Search over the pressure for CoNiMo2Si8 (P2/m), target density 5.357 g/cm³, tolerance 0.020 g/cm³. Method PBE, program VASP. Settings that can be run are limited to 0, 4, 8 and 12 GPa.

Initial setting 0 GPa. Result: 5.120 g/cm³. Value too low at this point. Because pressure raises the density, the correction points toward 8 GPa. Run at 8 GPa: 5.355 g/cm³. That meets the target 5.357 g/cm³ within tolerance. Search stopped after two runs.